Finding the biaxial strain in the (0001) plane that gives SiO2 (P3_121) its target volume per atom

This memo tracks a search: for SiO2 (P3_121), what biaxial strain in the (0001) plane brings the volume per atom to 12.85 Å³ within 0.02 Å³? Each run uses PET-OMat-S+D3(BJ) in UPET. We can run the calculations at -0.5, 0, +0.5 and +1 % and at no other settings.

Starting point: 0 %, which gives 12.65 Å³.

So far the result is too low. We know that stretching a crystal usually gives it more volume, so that points to +1 % as the next setting. It gives 12.86 Å³. That result is within the tolerance, which wraps up the search after two runs.